A crystal with a formation energy of -0.13 eV/atom, within 0.03 eV/atom, was sought among 11 crystals that contain molybdenum. The formation energy was calculated for one candidate after another with PBEsol in VASP. Known values of the mean atomic mass for all candidates are listed below.

```
candidate          mean atomic mass (u)
VW2MoO10 (Cm)                     48.18
TiIr4Mo (F-43m)                  152.12
Zr2HfMoC2N2 (Cm)                  63.62
TaCo3Ru3Mo (P4mm)                 94.61
W6Mo (Fmmm)                      171.28
ZrMoSi (Pnma)                     71.75
NbV4Mo (F-43m)                    65.44
Co5Mo3 (R32)                      72.81
HfMoCN (P-6)                      75.11
NbMo2 (P4/mmm)                    94.94
CrMo2N3 (R-3c)                    47.65
```

For crystals that contain molybdenum, a higher mean atomic mass has been found in earlier results to go mostly with a higher formation energy. The choice was guided by this.

A value of -0.78 eV/atom was obtained for ZrMoSi, the first candidate. To bring the result up, NbMo2 was taken next, as its mean atomic mass of 94.94 u is higher. It gave -0.11 eV/atom. With this value the target of -0.13 eV/atom is reached within the tolerance, and this crystal was taken as the answer after two runs.